The question here is the biaxial strain in the (001) plane at which ZrCd2 (I4/mmm) attains a strain normal to the plane of 4.3 %, within 0.4 %, and it is answered by calculations with PBEsol in VASP 6.6.1. Runs could be performed at -3, -1.5, +1.5 and +3 % and at no other settings.

At -1.5 %, the first run yields 1.9 %.

Here the value was too low, and a crystal that is stretched in a plane usually gets thinner across it. The next setting chosen on that basis was -3 %, giving 4.2 %.

The result falls within the tolerance, which concluded the search.